Among 13 crystals that contain phosphorus, we seek one whose elastic constant C44 is 77.3 GPa, within 2.0 GPa. Calculations with PBE+D4 in CP2K check the candidates one at a time. For each candidate, the mean nearest-neighbour distance comes from earlier calculations. They are listed here.

```
candidate          mean nearest-neighbour distance (Å)
AlP (wurtzite)                                   2.359
InP (wurtzite)                                   2.556
NaCaIn3P4 (P-43m)                                2.655
GaBP2 (R3m)                                      2.064
Al2AsP (R3m)                                     2.386
LaP (rock salt)                                  3.005
In3AsP2 (I-4m2)                                  2.580
In4SbAsP2 (P-4m2)                                2.624
AlIn2Sb2P (P3m1)                                 2.596
Al2SbP (P-4m2)                                   2.467
Al3AsP2 (I-4m2)                                  2.383
In3SbP2 (P3m1)                                   2.602
InP (zinc blende)                                2.558
```

Earlier results give a useful hint, at least for crystals that contain phosphorus. The mean nearest-neighbour distances and elastic constants C44 mostly move in opposite directions. So a candidate with a larger mean nearest-neighbour distance likely has a lower elastic constant C44.

We start with Al2SbP. The result is 47.2 GPa. That falls short. Next is AlP, whose mean nearest-neighbour distance is smaller at 2.359 Å. The calculation yields 38.5 GPa. This goes the wrong way. AlP did not follow the trend, which shows that the mean nearest-neighbour distance alone does not decide. We continue. To bring the value up, we need a smaller mean nearest-neighbour distance. GaBP2 has 2.064 Å and gives 78.0 GPa. The result is within the tolerance of the target value. This crystal is the answer.